Target: a volume per atom of 19.715 Å³ for ZnS (R3m), with a tolerance of 0.008 Å³. We vary the strain along [0001] under uniaxial stress and calculate each case with Stillinger-Weber in LAMMPS 22 Jul 2025. The available runs are at -1.5, -0.75, 0, +0.75 and +1.5 % only.

We start at -1.5 % and get 19.686 Å³. The current value is too low, and stretching a crystal usually gives it more volume. So the next run uses -0.75 %. The result is 19.712 Å³. That is within the tolerance, so the search stops here.